**Search over strain along [010] under uniaxial stress for a given minimum direct gap in MgSn2O5 (Cmcm)**

Calculations with PBEsol in VASP serve to determine the strain along [010] under uniaxial stress at which MgSn2O5 (Cmcm) reaches a minimum direct gap of 1.98 eV, within 0.01 eV. Calculations can be carried out only at the following settings: -1, 0, +1 and +2 %.

Starting at 0 %, the result is 2.08 eV.

This is too high, and one run does not show which way to go, so a second run is made at +2 %. It gives 1.98 eV. The search is complete, since this value is within the tolerance.